The band gap of MoTeS (R3m) is to reach 0.25 eV, within 0.01 eV, by a suitable choice of pressure. Calculations with PBE+D3(BJ) in GPAW 26.7.0 find it. We may compute the crystal at 0, 1, 2 and 4 GPa and at no other setting.

Start at 0 GPa: the result is 0.34 eV.
Result of the first run: too high, at the end of the range. Hence the search continues on the one remaining side, with 1 GPa, which gives 0.29 eV.
By a straight line through the last two runs, the target lies at about 1.8 GPa. Running 2 GPa, the closest available, yields 0.24 eV.
This is within the tolerance, and the search stops here, after three runs.